Which of 15 crystals of space group P2_1/c comes to a band gap of 2.65 eV, give or take 0.20 eV? To find out, LDA calculations in FLEUR MaX-R8.1 are run for one candidate at a time. The crystal structures used here had been relaxed beforehand with PBEsol.

What is known beforehand is the mean atomic mass of each candidate, as given below.

```
candidate  mean atomic mass (u)
TiO2                         27
TaIrO4                       73
WS2                          83
Pd7Se2                      100
La2MgTiO6                    45
HfO2                         70
NbNO                         41
BaGa2As2                     85
PdPtSe4                     103
ZrO2                         41
HfSnO4                       60
LiBeN                        10
La2ScInO6                    53
LiCdN                        44
RhBi2                       174
```

For crystals of space group P2_1/c, earlier calculations indicate that where the mean atomic mass is higher, the band gap is mostly smaller. This trend steers the search.

Starting with ZrO2, the calculation gives 3.54 eV. The value is too high, which points to a higher mean atomic mass. The next choice, HfSnO4 at 60 u, yields 2.49 eV. With this the result falls inside the tolerance, which identifies the crystal that was looked for.